Using PBE+U in SIESTA, we will search for the pressure at which the density of CsVMo2O8 (P-3m1) comes to 3.894 g/cm³, allowing a deviation of 0.030 g/cm³. In this tutorial, the only settings we can run are 0, 2, 4 and 8 GPa.

As a first run, we take 0 GPa. This gives 3.674 g/cm³. So far the value is too low. Since pressure raises the density, the next setting should lie on the side this points to, so we try 4 GPa. It gives 4.043 g/cm³.

A straight line through the last two runs reaches the target at about 2.4 GPa. The nearest available setting is 2 GPa, which gives 3.877 g/cm³. That is within the tolerance of the target, so the search is finished.